Which of 15 crystals of space group P-6m2 has a density of 6.867 g/cm³, within 0.600 g/cm³? Density is calculated for one candidate at a time with PBE in the unnamed code.

Known values of mean atomic mass for all candidates:

```
candidate	mean atomic mass (u)
SiSnTeSe3	85.22
Na4Hg	58.51
Na2HF	16.50
KCdCO3F	32.93
Au	196.97
Sc5S	42.81
Fe4Si	50.29
Ga2As	71.46
TlBTe2	117.60
SiB2	16.57
Al2C3	18.00
Si2Sn5	92.82
Pt	195.08
Mn2Al2Cu	45.48
MgTiN	28.73
```

Trend used for selection, valid for crystals of space group P-6m2: a higher mean atomic mass usually goes with a higher density, according to earlier results.

1. For SiSnTeSe3, the first candidate, the calculation gives 3.617 g/cm³.
2. This is too low, so a crystal with a higher mean atomic mass is next: TlBTe2, with 117.60 u. It gives 6.273 g/cm³.

Search complete: this crystal meets 6.867 g/cm³.